This memo reports a search among 13 films that contain aluminium for one with a band gap of 1.45 eV, to within 0.06 eV. Candidates are calculated one after another with PBEsol using GPAW.

From earlier calculations, the mean nearest-neighbour distance of each candidate is:

```
candidate         crystal structure                    film  mean nearest-neighbour distance (Å)
AlInCu3(001)                      –  8 Å, In at the surface                                 2.45
Al2In3SbAs4(010)                 Cm                   6.4 Å                                 2.54
Al3As2P(010)                     Cc                  11.9 Å                                 2.39
TaNbAl6(010)                   C2/m                   9.6 Å                                 2.69
AlIn2AsP2(11-20)               P3m1                   6.1 Å                                 2.46
ScAlInN3(11-20)                P3m1                   6.2 Å                                 2.02
Al6CuRu2(100)                  C2/m                   8.4 Å                                 2.56
Al3GaS6(010)                     Cm                   7.2 Å                                 2.24
Al3Cu(010)                     C2/m                   5.6 Å                                 2.59
Al2InAs3(11-20)                P3m1                   6.2 Å                                 2.48
Al2NiCu(110)                 P4/mmm                   8.2 Å                                 2.47
AlInP2(010)                      Cm                   4.0 Å                                 2.35
Al12Mo(001)                    Im-3                   3.8 Å                                 2.67
```

Guided by earlier results for films that contain aluminium, where a larger mean nearest-neighbour distance mostly came with a smaller band gap, the search picks candidates accordingly.

Run 1: TaNbAl6(010), with 0.00 eV.

Too low. Moving to a smaller mean nearest-neighbour distance, the next candidate is Al3GaS6(010) (2.24 Å), which gives 1.46 eV.

Target of 1.45 eV met. This crystal is the one the search was after.